The aim was to identify, among 8 crystals of space group P-4, a crystal whose band gap is 4.3 eV to within 0.2 eV, with each candidate calculated in turn by r2SCAN in VASP. The crystal structures used in these calculations had previously been relaxed at the PBEsol level. The previously known mean atomic masses of the candidates are collected in the following table.

| candidate | mean atomic mass (u) |
|---|---|
| AlGa8InAs10 | 72.44 |
| AlAgSeS | 61.47 |
| TiSi3O8 | 21.68 |
| Ti3SnTe8 | 106.93 |
| SrCa3Hf2Sn2O12 | 49.71 |
| Ti3SnS8 | 43.23 |
| Ti3SnSe8 | 74.51 |
| Sr3CaHf2Sn2O12 | 54.47 |

The choice among the candidates is guided by earlier results for crystals of space group P-4, in which a higher mean atomic mass mostly came with a smaller band gap. For the first candidate, Ti3SnSe8, the calculation gives 1.1 eV. As the result is too low, Ti3SnS8 was taken next because of its lower mean atomic mass, 43.23 u, and it gives 1.6 eV. Since the result falls short of the target, we moved to a lower mean atomic mass and calculated TiSi3O8 (21.68 u), obtaining 5.0 eV. The search therefore concludes without finding a suitable crystal. According to the guiding rule and the values obtained so far, the mean atomic mass of the wanted crystal should lie between 21.68 u and 43.23 u, but every untried candidate lies outside this window. The nearest value, 5.0 eV, was found for TiSi3O8.